TiPtGe (half-Heusler): the strain along [111] under uniaxial stress needed for a wanted volume per atom

Question: what strain along [111] under uniaxial stress gives TiPtGe (half-Heusler) a volume per atom of 17.636 Å³, within 0.010 Å³? The runs below use r2SCAN as implemented in VASP. Available settings: -1, 0, +1 and +2 %. Calculations at other settings are not possible.

Starting at 0 %, I get 17.551 Å³.

The value so far is too low. Since stretching a crystal usually gives it more volume, I moved to +1 %, which gives 17.631 Å³.

That is within the tolerance, so the search ends here.